Picking, from crystals that contain molybdenum, a crystal with a chosen shear modulus

The task is to find, among 8 crystals that contain molybdenum, a crystal whose shear modulus is 124.71 GPa within 4.00 GPa. Each candidate is computed in turn with MACE-MPA-0 in MACE.

Earlier calculations give the following values of volume per atom for the candidates.

| candidate | structure | volume per atom (Å³) |
|---|---|---|
| V4MoN5 | R-3m | 8.9 |
| WMoSi4 | I4_1/amd | 13.5 |
| Co3Ni3WMo | P3m1 | 11.8 |
| AgMo | WC type | 16.5 |
| Cd6Mo | Fm-3m | 21.9 |
| Co3Mo | Cu3Au type | 11.5 |
| Nb2WMo | Pmm2 | 16.9 |
| W2Mo5 | C2/m | 15.8 |

To guide the choice, we use a trend from earlier results for crystals that contain molybdenum: those with a larger volume per atom mostly have a lower shear modulus.

1. The first candidate is Cd6Mo, whose shear modulus comes out as 34.39 GPa.
2. To bring the value up, the next candidate has a smaller volume per atom: W2Mo5 (15.8 Å³). It returns 124.17 GPa.

That result matches the target of 124.71 GPa, and the search stops after two runs.